Among 10 films that contain copper, we look for a surface energy of 1.24 J/m² within 0.04 J/m². Candidates are run one after another with EAM in LAMMPS.

Below, each candidate is listed with its mean nearest-neighbour distance from earlier calculations.

| candidate | crystal structure | film | mean nearest-neighbour distance (Å) |
|---|---|---|---|
| AlCu(100) | C2/m | 6.0 Å | 2.5226 |
| Al2Cu2Pt(001) | C2/m | 4.5 Å | 2.5835 |
| CuAu(110) | P4/mmm | 10.0 Å | 2.6385 |
| Zr2Cu(110) | I4/mmm | 9.0 Å | 2.7714 |
| Cu6Ag(001) | C2/m | 17.2 Å | 2.5425 |
| NiCu5(001) | P2/m | 18.7 Å | 2.5282 |
| NiCu6(100) | C2/m | 8.4 Å | 2.5197 |
| Al4Cu3(100) | C2/m | 8.8 Å | 2.5522 |
| Ni2Cu5(11-20) | R-3m | 3.8 Å | 2.4942 |
| NiCu3(111) | Cu3Au type | 8.2 Å | 2.5176 |

Guiding the search is a trend seen earlier in films that contain copper, whose members with a larger mean nearest-neighbour distance mostly show a lower surface energy.

We start with CuAu(110), which gives 1.42 J/m². Above target, so we choose a larger mean nearest-neighbour distance. Zr2Cu(110) (2.7714 Å) gives 1.26 J/m². With this result, the crystal that was looked for is found after two runs.